We want the strain along [0001] under uniaxial stress at which the density of Zn3Cd2Se2S3 (R3m) comes to 4.926 g/cm³, give or take 0.006 g/cm³, and we are finding it with PBEsol in Quantum ESPRESSO. Only -3, -1.5, 0, +1.5 and +3 % are open to us as settings for the runs.

Starting from −3 %, we get 5.014 g/cm³. Our current value is too high, and stretching a crystal usually lowers its density. That tells us which side to search, so the next setting was −1.5 %, giving 4.981 g/cm³. From the last two points, a straight line hits the target at roughly +1.0 %. The closest setting on offer is +1.5 %, with a result of 4.926 g/cm³. With that inside the tolerance, we can stop. The search used three runs altogether.

The runs above are summed up in the table that follows, in the order we ran them.

| strain (%) | density (g/cm³) |
|---|---|
| −3 | 5.014 |
| −1.5 | 4.981 |
| 1.5 | 4.926 |